Dependence of the volume per atom of BaHg2As2 (I4/mmm) on the strain along [110] under uniaxial stress

The aim is to find the strain along [110] under uniaxial stress at which the volume per atom of BaHg2As2 (I4/mmm) reaches 25.35 Å³, within 0.02 Å³. Calculations with PBEsol in Quantum ESPRESSO 7.5 are used to answer this. Calculations are available only at the settings -2.4, -1.2, 0, +1.2 and +2.4 %.

The first run, at 0 %, gives 25.45 Å³. The value so far is too high. Since stretching a crystal usually gives it more volume, the next run used -1.2 %, which gave 25.34 Å³. This is close enough to the target of 25.35 Å³, and the search stops.